**The density of Si4SnC5 (Imm2) as a function of biaxial strain in the (001) plane**

The question here is which biaxial strain in the (001) plane gives Si4SnC5 (Imm2) a density of 4.279 g/cm³, within 0.005 g/cm³, and we settled it with PBEsol calculations in VASP 6.6.1. The available runs are restricted to -1, -0.5, 0, +0.5 and +1 %, and intermediate settings were not computed.

We started at -1 %, which gives 4.333 g/cm³. The value so far is too high, and since stretching a crystal usually lowers its density, the next run moved to 0 %, which gave 4.278 g/cm³. The target, 4.279 g/cm³, is thus reached within the tolerance after two runs, and the search ends.